Density of ZnAu (CsCl type) as a function of pressure, and where it meets the target

The question here is at which pressure the density of ZnAu (CsCl type) reaches 14.317 g/cm³, within 0.070 g/cm³. I answered it with PBEsol calculations in GPAW. I should say that runs are possible at 0, 4, 8 and 12 GPa and at nothing in between.

The first run was at 12 GPa, with a result of 15.174 g/cm³.

Up to now the value is too high. It is known that pressure raises the density. Following that, the search moves on to 8 GPa, where the result is 14.866 g/cm³.

Drawing a straight line through the last two results puts the target at roughly 0.9 GPa. The closest setting I could use was 0 GPa, and it gave 14.156 g/cm³.

Since the target falls between the results at 0 GPa and 8 GPa, I tried 4 GPa, which lies between them. The result was 14.529 g/cm³.

So no available setting works here. The results for the neighbouring settings 0 GPa and 4 GPa bracket 14.317 g/cm³, but both miss the tolerance. 0 GPa is the closer one, giving 14.156 g/cm³. If we join the two results with a straight line, it reaches 14.317 g/cm³ at about 1.7 GPa.